Sought: the share of Te replaced by Se that brings the lattice parameter a of ZnBe2CdTe4 (Cm) to 13.55 Å, within 0.07 Å. Each run uses PET-OMat-S in UPET. The available settings are 0, 25, 50, 75 and 100 %. No other setting can be run.

First, 100 %: the run gives 12.98 Å. The opening run, at the extreme setting, gave a value below the target. That leaves settings on a single side, and 50 % came next, with a result of 13.69 Å.

The target lies between the results at 50 % and 100 %, so 75 % comes next. It gives 13.33 Å. No available setting meets the tolerance. The target of 13.55 Å falls between the results of the adjacent settings 50 % and 75 %, with 50 % the closer at 13.69 Å. By linear interpolation the target would be reached at about 60 %.